Calculations with PBE+D3(BJ) in VASP were used to locate the biaxial strain in the (0001) plane at which the mean nearest-neighbour distance of MoS2 (P6_3/mmc) came to 2.4157 Å, within 0.0010 Å. Only the settings 0, +1.2, +2.4 and +3.6 % were available for the calculations.

The starting point was +3.6 %, with a result of 2.4256 Å. The next step followed from the fact that stretching a crystal usually moves its atoms apart. Given that the value so far was too high, +1.2 % was evaluated and produced 2.4071 Å. A straight line through the last two runs reached the target at about +2.3 %. The nearest available setting, +2.4 %, gave 2.4161 Å. The target of 2.4157 Å was thus met within the tolerance, and no further runs were made.

Each run reported above appears in the table below, listed in the order in which it was made.

| strain (%) | mean nearest-neighbour distance (Å) |
|---|---|
| 3.6 | 2.4256 |
| 1.2 | 2.4071 |
| 2.4 | 2.4161 |